**Selecting from crystals that contain titanium by density of states near the Fermi level**

Target: a density of states near the Fermi level of 1.7 states/eV per atom, within 0.1 states/eV per atom. Candidates: 11 crystals that contain titanium. Method: LDA (VWN) in FLEUR, one candidate per run. Structural relaxation was done separately, with PBE. The known mean atomic masses of the candidates are as follows.

| candidate | structure | mean atomic mass (u) |
|---|---|---|
| Zr2TiTaSi4 | Pmm2 | 65.45 |
| TiSi | Pnma | 37.98 |
| TiAl2 | Cmmm | 33.94 |
| TiNiMo2Si4 | Pm | 51.35 |
| TiTaCoRu | P4mm | 97.20 |
| TiNi | CsCl type | 53.28 |
| TiW | CsCl type | 115.85 |
| TiMoN2 | P3m1 | 42.96 |
| Ti2WMoCN | Imm2 | 66.92 |
| TiVMn | Imma | 51.25 |
| TiTaC2 | P4/mmm | 63.21 |

Among crystals that contain titanium, those with a higher mean atomic mass mostly have a higher density of states near the Fermi level, according to earlier results. The search uses this trend.

A first calculation, for TiTaC2, gives 0.3 states/eV per atom. Since this is too low, a crystal with a higher mean atomic mass is taken next: TiW, with a mean atomic mass of 115.85 u, which gives 1.7 states/eV per atom. The tolerance is met. The search is complete after two runs.